### Exercise: searching films with (010) faces for a wanted surface energy

The task is to find, among 12 films with (010) faces, a crystal whose surface energy is 0.70 J/m². A deviation of 0.07 J/m² is allowed. The calculations use LDA in GPAW, one crystal after another.

From earlier calculations, each candidate has a known mean nearest-neighbour distance. The table gives them.

```
candidate        crystal structure    film  mean nearest-neighbour distance (Å)
Ge2SiN4(010)                P2_1/m   4.5 Å                                1.730
Pt2TeSeS2(010)                  Cm   7.5 Å                                2.379
TiSi2(010)                    Fddd  10.2 Å                                2.488
La2S3(010)                    Pnma   8.2 Å                                2.718
AlIn2As2P(010)                  Cm   8.3 Å                                2.426
Al2GaP3(010)                  Imm2  11.7 Å                                2.333
TiVSi4(010)                   Amm2   3.4 Å                                2.422
Al2In2As3P(010)                 Cm   8.2 Å                                2.431
PdPtSe2S2(010)              P2_1/c  11.1 Å                                2.274
Na3Pb2(010)                   Cmmm   7.9 Å                                3.228
LiMg2Sn(010)                    Cm   8.3 Å                                2.867
ZrHfO4(010)                   Pmmn   5.3 Å                                2.056
```

What do earlier results tell us? For films with (010) faces, the surface energy is mostly lower when the mean nearest-neighbour distance is larger. We pick candidates with this in mind.

The first candidate is Al2GaP3(010). Its surface energy comes out as 1.12 J/m².

Too high. We move to a larger mean nearest-neighbour distance and choose Al2In2As3P(010) (2.431 Å). This gives 0.73 J/m².

So this is the crystal we wanted. The search took two runs.